To find a maximum zone-centre phonon frequency without LO shift of 185.70 cm⁻¹, within 20.00 cm⁻¹, among 11 crystals of space group Amm2 that contain molybdenum, we evaluate the candidates one at a time with MACE-MPA-0 in MACE 0.3.16. The table below collects the volume per atom of every candidate, taken from earlier calculations.

\begin{tabular}{lr}
\hline
candidate & volume per atom (Å³) \\
\hline
RhMo7 & 15.7 \\
CoRu5Mo2 & 14.0 \\
W3MoC4 & 10.3 \\
Ti3Al8Mo & 15.6 \\
Ta2Mo2Si5Ge3 & 14.6 \\
WMo5C6 & 10.3 \\
Co3Pd2MoSi3 & 12.4 \\
Nb2Mo2Si5Ge3 & 14.7 \\
RuMoSi2Ge2 & 14.0 \\
WMo4C5 & 10.3 \\
V2Mo2Si5Ge3 & 13.8 \\
\hline
\end{tabular}

For crystals of space group Amm2 that contain molybdenum, earlier results link a larger volume per atom to a lower maximum zone-centre phonon frequency without LO shift in most cases, and the search relies on this link.

We begin with WMo5C6 and obtain 610.58 cm⁻¹. To bring the result down, the next candidate is RhMo7, whose volume per atom of 15.7 Å³ is larger. It gives 175.94 cm⁻¹. With this result, the search has found the crystal it looks for.